## Search for the biaxial strain in the (100) plane that gives SrH4O3 (Pmc2_1) a target density

The question is at which biaxial strain in the (100) plane the density of SrH4O3 (Pmc2_1) reaches 3.124 g/cm³, within 0.007 g/cm³. Calculations with optB88-vdW in SIESTA answer it. Runs are possible only at the following settings: -1.6, -0.8, 0, +0.8 and +1.6 %.

The first run is made at 0 %. It gives 3.137 g/cm³. Status: the value is too high. Known relation: stretching a crystal usually lowers its density. Next setting: +0.8 %. Result: 3.103 g/cm³. The search ends without a match. The target, 3.124 g/cm³, falls between the results for 0 % and +0.8 %. These two settings are adjacent. Neither lies within the tolerance. The best result is 3.137 g/cm³, obtained with 0 %. Interpolating linearly gives about +0.31 %.